## Target volume per atom for TaVC2 (P-6): search over biaxial strain in the (11-20) plane

At which biaxial strain in the (11-20) plane does the volume per atom of TaVC2 (P-6) come to 10.91 Å³, within 0.01 Å³? Calculations with MACE-MPA-0 in MACE are used to answer this. Runs can be performed at -2.4, -1.2, 0 and +1.2 %, and at no other setting.

The search starts at 0 %, with a result of 11.06 Å³.

It is known that stretching a crystal usually gives it more volume. As the value was too high, the search moved to −2.4 %, and the result was 10.91 Å³. The result agrees with the target of 10.91 Å³ within the tolerance, so no further runs were made.